Here we have 16 crystals of space group P4/mmm, and we want the one whose Young's modulus is 58.08 GPa, within 8.00 GPa. We'll compute Young's modulus candidate by candidate with PET-OMat-S in UPET.

From earlier calculations we already know the mean nearest-neighbour distance for every candidate. The table lists them.

| candidate | mean nearest-neighbour distance (Å) |
|---|---|
| LaVZn2 | 2.81 |
| Mn2ZnAl | 2.62 |
| Al3NiAg2 | 2.67 |
| Zr2AsN | 2.54 |
| PdPtW6 | 2.82 |
| La2CoSiO6 | 1.99 |
| Sn3PbSe3S | 3.02 |
| W2MoO9 | 1.92 |
| ZrMoN2 | 2.23 |
| NbZn2Ni9 | 2.53 |
| Zn2TeSe | 2.78 |
| TaNbNi6 | 2.59 |
| Fe2CoNi5 | 2.48 |
| Mn2GaFeC | 2.05 |
| Al5Co4Pt | 2.50 |
| HfTiRu4Si4 | 2.48 |

So to pick the next candidate, we lean on what earlier results show for crystals of space group P4/mmm: those with a larger mean nearest-neighbour distance mostly have a lower Young's modulus. Our first calculation is for TaNbNi6, and it gives 148.98 GPa. Too high. Next is Sn3PbSe3S, whose mean nearest-neighbour distance is larger at 3.02 Å, and it gives 58.76 GPa. So this is the crystal we were looking for.